Which of the crystals of space group I-4 has the wanted effective electron mass

Below, 11 crystals of space group I-4 are examined one at a time until one has an effective electron mass within 0.050 mₑ of 0.319 mₑ. Each effective electron mass is calculated with PBEsol in VASP 6.6.1.

Earlier calculations provide the band gap for all candidates. They are collected here.

| candidate | band gap (eV) |
|---|---|
| Zn2InPN4 | 1.4 |
| AlGaCu2S4 | 1.3 |
| CsSb4F13 | 4.5 |
| ScAlCuAgS4 | 1.5 |
| YAl2InN4 | 1.8 |
| LiLaW2Se8 | 0.4 |
| Zn2SiSnAs4 | 0.5 |
| Si5PbN8 | 2.1 |
| ZnAg2SiTe4 | 0.6 |
| Al4As3PO16 | 4.4 |
| LiPbBO4 | 1.4 |

Earlier results for crystals of space group I-4 show that those with a larger band gap mostly have a larger effective electron mass. This guides the choice of the next candidate.

For the first candidate, YAl2InN4, the effective electron mass comes out as 0.249 mₑ.

Too low. Moving to a larger band gap, the search takes Al4As3PO16, at 4.4 eV, which returns 0.634 mₑ.

From a linear estimate based on the last two results, the target should lie at a band gap of roughly 2.3 eV. We take Si5PbN8, whose band gap of 2.1 eV is nearest, and get 0.506 mₑ.

No candidate was found. Going by the results collected and the rule used to choose candidates, a crystal that meets the target would have a band gap between 1.8 eV and 2.1 eV. None of the candidates still untried falls there. The best result, 0.249 mₑ, belongs to YAl2InN4.